### Screening crystals of space group Cm that contain phosphorus for a given minimum direct gap

This entry searches 11 crystals of space group Cm that contain phosphorus for one with a minimum direct gap of 1.807 eV, within 0.070 eV. Candidates are calculated one by one with r2SCAN in VASP.

The formation energy of each candidate is known from earlier calculations. The table lists them.

```
candidate     formation energy (eV/atom)
Ga5AsP4                           -0.505
In5As4P                           -0.386
Al4As3P                           -0.650
In4As3P                           -0.385
AlGa2In2P5                        -0.487
Al3AsP2                           -0.699
AlGa3PN3                          -0.615
Al5GaP4N2                         -0.733
Al2InSbP2                         -0.454
Al2GaInSb2P2                      -0.307
Ga4As3P                           -0.456
```

For crystals of space group Cm that contain phosphorus, earlier results indicate that the minimum direct gap is mostly smaller where the formation energy is higher. The search uses this to decide which candidate to try.

The first candidate is Al2GaInSb2P2. Its minimum direct gap is 0.344 eV.

The result is below the target. Ga5AsP4 has a lower formation energy (-0.505 eV/atom) and is tried next. It gives 2.009 eV.

The last two results, joined by a straight line, point to a formation energy of about -0.481 eV/atom. AlGa2In2P5, at -0.487 eV/atom, is the closest left. It gives 1.831 eV.

This is the crystal searched for. The search ends.